Calculations with r2SCAN+rVV10 in VASP 6.6.1 serve to determine the strain along [100] under uniaxial stress at which ScAlIn2N4 (Cm) reaches a density of 5.386 g/cm³, within 0.004 g/cm³. The accessible settings are limited to -2, -1, 0, +1 and +2 %, and no intermediate values can be run.

Starting at +1 %, the result is 5.343 g/cm³. Because stretching a crystal usually lowers its density, a value that is too low indicates which side to search next. The choice is 0 %, giving 5.363 g/cm³. The last two runs, joined by a straight line, put the target near -1.1 %. -1 % is the closest available setting and gives 5.384 g/cm³. Here the result falls within the tolerance, which concludes the search.